We searched for the biaxial strain in the (0001) plane that gave AlCu2Ag2 (R3m) a density of 8.541 g/cm³, within 0.020 g/cm³. The calculations used PBEsol in VASP 6.6.1. The available settings were -1.6, -0.8, 0, +0.8 and +1.6 %. No others could be used.

We started at +0.8 %. The result was 8.453 g/cm³. We had a value that was too low. The physics was clear: stretching a crystal usually lowers its density. So 0 % came next. Its result was 8.533 g/cm³. The target of 8.541 g/cm³ was met at 0 %, with 8.533 g/cm³. That took two runs.